The question is at which share of Ge replaced by Si the formation energy of K3AuGe4 (Pmmn) reaches −0.213 eV/atom, within 0.005 eV/atom. Calculations with PBEsol in VASP 6.6.1 are used to answer it. The accessible settings are limited to 0, 37.5, 62.5, 75 and 100 %, and the answer is therefore confined to these values.

A first calculation was made at 62.5 %. It gave −0.191 eV/atom.

As the value is too high and the direction is not yet known, a second point was calculated at 37.5 %. The result was −0.215 eV/atom. This meets the target of −0.213 eV/atom: at 37.5 %, the result is −0.215 eV/atom. The search took two runs.